## Finding the pressure that gives TiSi2O6 (C222) a chosen minimum direct gap

In this search, the setting that changes is the pressure, and the goal is a minimum direct gap of 4.485 eV for TiSi2O6 (C222), within 0.010 eV. All runs use PBEsol in VASP. Only the following settings can be computed: 0, 2, 4 and 6 GPa.

Starting at 0 GPa, the calculation returns 4.262 eV.

The first run already used a setting at one end of the available range, and its result came out too low. That leaves only settings on one side to try, so the next run uses 2 GPa. It gives 4.362 eV.

A straight line through the last two runs reaches the target at about 4.5 GPa. The nearest available setting is 4 GPa, which gives 4.434 eV.

If the result changed in a straight line, the target would lie at about 5.4 GPa. The run at 6 GPa, the nearest available setting, gives 4.487 eV.

The value now falls within the accepted range around the target, so the search is complete after four runs.